### Finding a crystal with a chosen bulk modulus among crystals that contain barium

We have 15 crystals that contain barium and want one with a bulk modulus of 156 GPa, give or take 7 GPa. The bulk modulus is calculated with LDA, using VASP, for one crystal at a time. Before starting, it helps to look at what is already known. The formation energy of each candidate has been calculated before and is given below.

```
candidate    structure  formation energy (eV/atom)
Ba2ZrPbO6       P4/mmm                     -2.8852
Ba2HfPbO6       P4/mmm                     -2.9284
Ba2Pt3O8          R-3m                     -1.5952
BaCl2         fluorite                     -2.8072
BaCaHf2O6       P4/mmm                     -3.7181
CsBa2PBr2        P-6m2                     -1.7463
BaSrZrTiO6       F-43m                     -3.6167
BaSrHfTiO6        Pmm2                     -3.6645
BaCaTiRuO6        Pmmm                     -2.8582
BaSrTi2O6        Fm-3m                     -3.5556
BaCa2Bi2         P-3m1                     -0.9749
BaS          rock salt                     -2.2517
BaLaFe2O6        Fm-3m                     -2.5601
Ba4Se3S5            P1                     -1.5264
Ba4Zr3HfO12      Im-3m                     -3.7208
```

Among crystals that contain barium, a higher formation energy has mostly gone with a lower bulk modulus in earlier results. This tells us where to look first. The search starts at BaSrZrTiO6, and the bulk modulus we obtain is 186 GPa. Too high. We therefore choose BaSrTi2O6, with a higher formation energy of -3.5556 eV/atom, and obtain 198 GPa. The result for BaSrTi2O6 moved away from the target, against the rule of thumb. So formation energy is not all that counts, and we carry on with the search. To bring the result down, we pick a crystal with a higher formation energy, namely Ba2ZrPbO6 at -2.8852 eV/atom. The calculation gives 154 GPa. So this crystal fits the target within the tolerance, and we stop here.